### Finding a crystal with a chosen maximum zone-centre phonon frequency without LO shift among crystals with the wurtzite structure

The target is a maximum zone-centre phonon frequency without LO shift of 175 cm⁻¹, within 20 cm⁻¹, among 11 crystals with the wurtzite structure. Calculations with MACE-MPA-0 in MACE were done for one candidate at a time. The following table shows the bulk modulus of each candidate, which was obtained in earlier calculations.

| candidate | bulk modulus (GPa) |
|---|---|
| InAs | 52.6 |
| SiGe | 77.2 |
| GeC | 176.9 |
| InSb | 39.5 |
| InN | 112.7 |
| CdS | 51.1 |
| AlP | 91.9 |
| MgS | 54.7 |
| InP | 65.1 |
| GaAs | 65.8 |
| CdTe | 33.1 |

In earlier results for crystals with the wurtzite structure, the bulk modulus and the maximum zone-centre phonon frequency without LO shift mostly rise together, with a higher bulk modulus going with a higher maximum zone-centre phonon frequency without LO shift, and this guided the choice.

First, CdS was calculated, and the result is 274 cm⁻¹. The value is above the target, so the next candidate has a lower bulk modulus. This is CdTe (33.1 GPa), which gives 131 cm⁻¹. The last two results give a linear estimate of about 38.6 GPa for the bulk modulus. Among those left, InSb comes nearest at 39.5 GPa, and its result is 173 cm⁻¹. As this falls within the tolerance, this crystal is the one sought, and no further crystals were examined.